This section searches 14 crystals that contain zirconium for an elastic constant C13 of 191.3 GPa, with a tolerance of 4.0 GPa. The elastic constant C13 of each candidate is computed in turn with SevenNet 0.13.0 at the SevenNet-0 level. The following table gives the volume per atom of every candidate. These values come from earlier calculations.

| candidate | volume per atom (Å³) |
|---|---|
| Sr2ZrRuO6 (P4/mmm) | 13.78 |
| ZrSi2C3 (P6_3mc) | 12.32 |
| ZrHfTiN3 (I4mm) | 11.30 |
| Zr3Au4 (R-3) | 20.04 |
| Zr3Hf4Al (P-6m2) | 21.97 |
| ZrO2 (P4_2/nmc) | 11.75 |
| Zr2TaC (P6_3/mmc) | 17.06 |
| Zr2HfCN2 (P-3m1) | 12.39 |
| ZrNiP2 (P4/nmm) | 14.65 |
| Zr2HfSiO8 (I-4) | 10.96 |
| ZrTiSiSnO8 (I-4m2) | 11.90 |
| ZrV2N3 (I4/mmm) | 10.06 |
| ZrHfGe2O8 (I-4m2) | 12.04 |
| ZrHf3Se8 (P-4m2) | 23.57 |

Earlier results for crystals that contain zirconium show that those with a larger volume per atom mostly have a lower elastic constant C13. This was used to guide the choice.

The search begins with ZrNiP2, which gives 119.8 GPa. The value is under the target. Next is ZrV2N3, whose volume per atom is smaller, at 10.06 Å³. The result is 193.8 GPa. The search ends here, as this crystal fits the target. In total, two runs were made.